Searching among crystals that contain yttrium for a given band gap

Task: among 16 crystals that contain yttrium, find one with a band gap of 1.21 eV ± 0.20 eV. Each candidate is calculated separately with revPBE in SIESTA. Relaxation of the structures had been done earlier, with PBE. For all candidates, the mean atomic mass is known in advance:

```
candidate   structure  mean atomic mass (u)
YSc2In2N5         R3m                    48
YVO4           I4_1/a                    34
YCrO3             R3c                    38
Y3Sc2GaN6        P4mm                    43
YAlO3        P6_3/mmc                    33
YCo3B2         P6/mmm                    48
YNbZnCo          Amm2                    77
YScTa2O8           C2                    52
Y2GaBBi4         P3m1                   137
YNbZnPd            Pm                    88
LuYO3            R-3c                    62
Y5Si3C       P6_3/mcm                    60
YSc4AlInN7       Imm2                    36
YNbO4            Imm2                    41
Y5Si3Ge      P6_3/mcm                    67
Y2ScBN4            Cm                    36
```

In earlier results for crystals that contain yttrium, mean atomic masses and band gaps mostly move in opposite directions: a higher mean atomic mass, a smaller band gap. The selection follows this trend. Y5Si3Ge comes first and gives 0.00 eV. The value falls short of the target, so the next candidate has a lower mean atomic mass. YSc2In2N5, at 48 u, gives 1.28 eV. It meets the target 1.21 eV, and the search ends with this crystal.